Matching a target longitudinal speed of sound across crystals of space group R3m

Which of 14 crystals of space group R3m has a longitudinal speed of sound of 7.148 km/s, within 0.200 km/s? We calculate the longitudinal speed of sound one candidate at a time with PBEsol in the unnamed plane-wave code.

For each candidate, we already know the mean nearest-neighbour distance from previous calculations. The table collects these values.

```
candidate,mean nearest-neighbour distance (Å)
In7As6P,2.6152
In5Sb4As,2.7635
AlIn4As2P3,2.5106
Al3GaInSb5,2.6723
VWCS,2.1770
Al3GaInN5,1.9203
TaCu3SeS3,2.3244
Al3GaInP5,2.3768
Al3GaInAs5,2.4678
MgAlInO4,1.9438
GaIn6P7,2.5018
ZnAlPSe,2.3641
ZnSiN2,1.7771
ZrNbMoC2,2.1790
```

For crystals of space group R3m, earlier results link a larger mean nearest-neighbour distance to a lower longitudinal speed of sound in most cases, and we pick candidates accordingly.

First comes ZnAlPSe, with a result of 5.639 km/s. We need a higher result, so we take VWCS, with a smaller mean nearest-neighbour distance of 2.1770 Å. The calculation gives 5.865 km/s. The value falls short, and Al3GaInN5 (mean nearest-neighbour distance 1.9203 Å, which is smaller) comes next, giving 7.975 km/s. From the last two points, a straight line gave about 2.0209 Å for the mean nearest-neighbour distance at the target. MgAlInO4, with 1.9438 Å, was nearest among those left and gave 7.229 km/s. That makes this crystal the one we want, and we stop here.